This part records a search among 13 crystals of space group P4mm for a volume per atom of 11.13 Å³, within 0.20 Å³. Each candidate was calculated on its own with r2SCAN in the unnamed code.

The table below gives the known mean atomic mass of every candidate.

| candidate | mean atomic mass (u) |
|---|---|
| SrTiO3 | 36.70 |
| TiAlCoRh | 59.17 |
| CoBiO3 | 63.18 |
| CaTiO3 | 27.19 |
| CuPtIrRu | 137.98 |
| Fe2Co3Ni3 | 58.07 |
| Hf2Nb2CN3 | 74.60 |
| Ti3NbCN3 | 36.32 |
| ZrTaV2Ge2 | 86.55 |
| AlRhRuMo | 81.73 |
| Ni2Pd2SiGe | 71.82 |
| MgTiO3 | 24.03 |
| NbAlRhMo | 79.69 |

I chose candidates using a trend from earlier results for crystals of space group P4mm. Within this group, a higher mean atomic mass is mostly accompanied by a larger volume per atom.

I calculated Ti3NbCN3 first. The result was 9.98 Å³. Too low. I picked Fe2Co3Ni3 next, with a higher mean atomic mass of 58.07 u, and obtained 10.90 Å³. The last two results place the target at a mean atomic mass of about 63.51 u on a straight line. Nearest among the remaining crystals is CoBiO3 (63.18 u), which gave 11.16 Å³. That matches the target of 11.13 Å³ within the tolerance, which makes this crystal the one sought. The search took three runs.